The task is to determine the share of Zn replaced by Hg that brings the transverse speed of sound of ZnS (zinc blende) to 1.409 km/s ± 0.070 km/s, by calculations with PBEsol in VASP. No setting other than 0, 25, 50, 75 and 100 % is available for a run.

At 0 %, the starting point, the result is 2.865 km/s.

A value too high at the extreme setting leaves settings on one side only. Of these, 50 % comes next. Its result is 1.942 km/s.

The last two runs, joined by a straight line, meet the target near 79 %. Of the available settings, 75 % is closest. It gives 1.656 km/s.

A linear estimate from the last two results puts the target near 97 %. The closest setting available, 100 %, gives 1.453 km/s.

The target was 1.409 km/s. This result is within the tolerance, so no further run is needed.